## Selecting from crystals of three elements on the basis of Debye temperature

Among 14 crystals of three elements, we seek one with a Debye temperature of 325.2 K to within 6.0 K, calculating the Debye temperature with EAM in LAMMPS for one candidate at a time. The candidates and their known values of the mean atomic mass are given in the following table.

| candidate | structure | mean atomic mass (u) |
|---|---|---|
| Cu2AgPt | P2 | 107.51 |
| FeCo3Ni4 | P2/m | 58.43 |
| Zr2FeCu3 | R-3m | 71.49 |
| FeCoPt2 | Pmmm | 126.23 |
| TiAlPt4 | F-43m | 142.53 |
| Ta2WMo3 | Amm2 | 138.93 |
| Fe2Co5Ni | P4/mmm | 58.13 |
| Fe2Co3Cu3 | P-4m2 | 59.89 |
| Fe2NiPd5 | I4/mmm | 87.81 |
| Fe2Ni9Pd | Cmmm | 62.20 |
| Ti2TaW3 | P3m1 | 138.03 |
| Co5Ni4Ag | P3m1 | 63.73 |
| Al12Cu3Pt | Im-3m | 44.34 |
| Fe5Pd4Pt | P4/mmm | 90.00 |

The choice of candidates is guided by the observation, from earlier results for crystals of three elements, that a higher mean atomic mass tends to coincide with a lower Debye temperature. The search starts with FeCo3Ni4, yielding 420.5 K. Since the result lies above the target, the next candidate should have a higher mean atomic mass. The choice is FeCoPt2 (126.23 u), giving 278.4 K. A linear estimate from the last two results suggests that the target corresponds to a mean atomic mass near 103.90 u. The nearest remaining candidate is Cu2AgPt, with 107.51 u, which yields 259.4 K. With Cu2AgPt, the result diverges from the target despite the rule of thumb, suggesting that factors other than the mean atomic mass also play a role. The search goes on. Since the result lies below the target, the next candidate should have a lower mean atomic mass. The choice is Zr2FeCu3 (71.49 u), giving 384.5 K. From a linear estimate through the last two points, the target should lie at a mean atomic mass of approximately 88.56 u. We therefore calculate Fe2NiPd5 (87.81 u), the nearest remaining candidate, obtaining 320.8 K. The target is reproduced within the tolerance, and this crystal is accordingly selected.